We ask at which pressure the volume per atom of WMoP2I2 (P-6m2) reaches 19.20 Å³, within 0.09 Å³, and answer with PBE+D3(BJ) calculations in VASP 6.6.1. The answer has to come from a fixed set of settings, because runs are possible only at 0, 2, 4, 6 and 8 GPa.

A first calculation at 2 GPa gives 18.99 Å³. The last value is too low, and pressure lowers the volume per atom. So we step to 0 GPa, where the calculation returns 19.45 Å³. The search ends without a match. Between the neighbouring settings 0 GPa and 2 GPa the result crosses 19.20 Å³, yet both miss the tolerance. 2 GPa gives the nearest value, 18.99 Å³, and the crossing lies at about 1.1 GPa by linear interpolation.